Among 10 films that contain gold, which one reaches a surface energy of 1.414 J/m² within 0.020 J/m²? EAM calculations in LAMMPS test one candidate at a time. From earlier calculations, the candidates have the following values of mean nearest-neighbour distance:

| candidate | crystal structure | film | mean nearest-neighbour distance (Å) |
|---|---|---|---|
| CuAu2Pt3(100) | C2/m | 8.6 Å | 2.638 |
| AuPd(11-20) | R-3m | 5.6 Å | 2.682 |
| AgAu4(10-11) | R-3m | 7.4 Å | 2.746 |
| AuPt(110) | P4/mmm | 7.9 Å | 2.749 |
| Ag3Au2(10-11) | R-3m | 9.9 Å | 2.775 |
| AuPd2(001) | Cmcm | 5.9 Å | 2.725 |
| Cu2Au(11-20) | CdI2 type | 6.8 Å | 2.523 |
| Au8Pt(001) | I4/mmm | 4.1 Å | 2.688 |
| Ag3Au(11-20) | R-3m | 4.4 Å | 2.744 |
| Cu3Au2(001) | C2/m | 16.7 Å | 2.568 |

Earlier results for films that contain gold show that those with a larger mean nearest-neighbour distance mostly have a lower surface energy. This guides the choice among the candidates.

The first candidate is Ag3Au(11-20), with a surface energy of 1.125 J/m².

Too low, so the search moves to a smaller mean nearest-neighbour distance. The choice is AuPd(11-20), with 2.682 Å, which gives 1.415 J/m².

With 1.415 J/m², AuPd(11-20) meets the target of 1.414 J/m² after two runs.